Among 14 films with (110) faces, which one has an ionisation energy of 8.14 eV to within 0.10 eV? I find out by calculating candidates one by one with PBE+D3(BJ), in CP2K. The structures used here had been relaxed beforehand with PBE, not with the method of the calculations themselves.

From earlier calculations, the candidates have the band gaps shown here.

```
candidate         crystal structure                     film  band gap (eV)
Li5Zn7Cu2P7(110)                  –  14 Å, Cu at the surface           0.56
Na2HgO2(110)                      –   7 Å, Hg at the surface           1.88
Tl2AsP(110)                       –    9 Å, P at the surface           0.35
BAs(110)                zinc blende                   15.3 Å           0.39
Na6Ca2HgO6(110)                   –   7 Å, Ca at the surface           0.70
SiO2(110)                       I-4                   12.5 Å           3.71
GaN(110)                zinc blende                    6.4 Å           1.50
Ga5Sb3As2(110)                    –  11 Å, As at the surface           0.36
LiZnP(110)                        –  14 Å, Li at the surface           1.19
SrCa2F6(110)                   Immm                    9.8 Å           6.53
AgGaS2(110)                   I-42d                    6.1 Å           1.91
InP(110)                zinc blende                   10.5 Å           1.05
GaSb(110)               zinc blende                    8.8 Å           0.52
Cs2PbCl6(110)                 Fm-3m                    7.7 Å           1.75
```

For films with (110) faces, earlier results show that a higher ionisation energy mostly comes with a larger band gap. This guides my choice among the candidates.

1. I start with BAs(110) and obtain 5.07 eV.
2. To bring the value up I take SiO2(110), whose band gap of 3.71 eV is larger. It yields 8.13 eV.

This crystal meets the target of 8.14 eV, so the search ends here.